The question for HfRhGe (P-62m) is at which biaxial strain in the (10-10) plane its density of states near the Fermi level reaches 0.548 states/eV per atom, within 0.005 states/eV per atom. We answer it with r2SCAN calculations in VASP 6.6.1. We cannot choose the setting freely, because runs are possible only at -3, -1.5, 0, +1.5 and +3 %.

Our first run is at 0 %. It gives 0.576 states/eV per atom.
Too high, then. To learn which way to go, a second run is made at +1.5 %, and it gives 0.546 states/eV per atom.
With this value inside the tolerance, the search is complete after two runs.
Between the runs, an interpolation places the exact value of 0.548 states/eV per atom at about +1.40 %.